Picking a crystal by its maximum zone-centre phonon frequency without LO shift among crystals that contain titanium

Out of 11 crystals that contain titanium, we want the one with a maximum zone-centre phonon frequency without LO shift of 524 cm⁻¹, within 20 cm⁻¹. Candidates are calculated in turn with MACE-MPA-0, using MACE. The mean atomic mass of each candidate is already known and listed here.

```json
[
  {"candidate": "BaHfTi2O6", "structure": "P4/mmm", "mean atomic mass (u)": 50.8},
  {"candidate": "TiAu4", "structure": "I4/m", "mean atomic mass (u)": 167.1},
  {"candidate": "Ba2TiMoS6", "structure": "P-3m1", "mean atomic mass (u)": 61.1},
  {"candidate": "TiTa2NbSi8", "structure": "Pmm2", "mean atomic mass (u)": 60.6},
  {"candidate": "Ti2Mo2CN3", "structure": "Imm2", "mean atomic mass (u)": 42.7},
  {"candidate": "LuTiSi", "structure": "P4/nmm", "mean atomic mass (u)": 83.6},
  {"candidate": "SrTi2SnS6", "structure": "P4/mmm", "mean atomic mass (u)": 49.4},
  {"candidate": "ZrHfTiO6", "structure": "P3m1", "mean atomic mass (u)": 46.0},
  {"candidate": "LiTiCo6C2", "structure": "P4/mmm", "mean atomic mass (u)": 43.2},
  {"candidate": "TiTaGe", "structure": "I4/mmm", "mean atomic mass (u)": 100.5},
  {"candidate": "Ti2Pt2SiGe", "structure": "Pmn2_1", "mean atomic mass (u)": 97.8}
]
```

In earlier results for crystals that contain titanium, the maximum zone-centre phonon frequency without LO shift was mostly lower where the mean atomic mass was higher. This tells us which candidate to try next. The first calculation, for Ti2Pt2SiGe, gives a maximum zone-centre phonon frequency without LO shift of 363 cm⁻¹. Below the target, so a lower mean atomic mass is next: Ba2TiMoS6 with 61.1 u. Result: 345 cm⁻¹. The result for Ba2TiMoS6 moved away from the target, against the rule of thumb, so mean atomic mass is not all that counts. We continue. Since that is too low, we choose Ti2Mo2CN3, with a lower mean atomic mass of 42.7 u, and obtain 523 cm⁻¹. So this crystal is the one we were looking for.